**Finding the biaxial strain in the (010) plane at which WSnO4 (Pnna) reaches a target in-plane stress**

For WSnO4 (Pnna), the aim is to find the biaxial strain in the (010) plane at which the in-plane stress comes to −5.14 GPa, within 0.40 GPa, using PBEsol calculations in VASP. Only the settings -2.4, -1.2, +1.2 and +2.4 % were available for the runs.

A first run is made at +1.2 % and gives 1.88 GPa. It is known that more stretching needs more tensile stress. With the present value too high, the next run therefore uses −1.2 %, which yields −2.25 GPa. The last two runs, joined by a straight line, place the target at about −2.9 %. At −2.4 %, the nearest setting to that, the result is −4.95 GPa. This is within the tolerance, so the search ends here.